**Screening films that contain tantalum for a target surface energy**

Among 13 films that contain tantalum, I looked for one with a surface energy of 0.59 J/m² within 0.10 J/m², calculating the surface energy with PBEsol in VASP 6.6.1 for one candidate at a time.

Earlier calculations provide the mean nearest-neighbour distance for each of the candidates. These values are collected in the table below.

```
candidate         crystal structure    film  mean nearest-neighbour distance (Å)
TaNbC(11-20)                   P3m1   7.8 Å                                 2.11
ScTaFeRu(110)                  P4mm   4.4 Å                                 2.46
TaSiC2(11-20)                   R3m   4.8 Å                                 1.89
MgTaNbO6(100)               P-42_1m   7.1 Å                                 1.91
TaNbO5(010)                  P2_1/m   9.6 Å                                 1.88
Ti2Ta2Nb2C3(001)               C2/m   7.2 Å                                 2.11
Ta2Se(100)                   P4/nmm   6.7 Å                                 2.62
Ta2VC3(010)                    C2/c   4.6 Å                                 2.08
Li2TaNbO6(010)                 Amm2   6.6 Å                                 1.87
TaNb2CN2(001)                  Immm   9.4 Å                                 2.12
TaAlO4(001)                    C2/m   6.2 Å                                 1.87
LaTaSi2O8(100)                I-4m2   6.9 Å                                 1.73
TaVO5(001)                   P2_1/m  12.4 Å                                 1.81
```

The choice of candidates was guided by earlier results for films that contain tantalum, in which a larger mean nearest-neighbour distance was mostly accompanied by a higher surface energy.

I started the search with MgTaNbO6(100), whose surface energy came out as 1.11 J/m². The value exceeds the target. I therefore chose a candidate with a smaller mean nearest-neighbour distance, namely LaTaSi2O8(100) (1.73 Å), and obtained 0.55 J/m². This agrees with 0.59 J/m² within the tolerance, so no further candidates needed to be examined.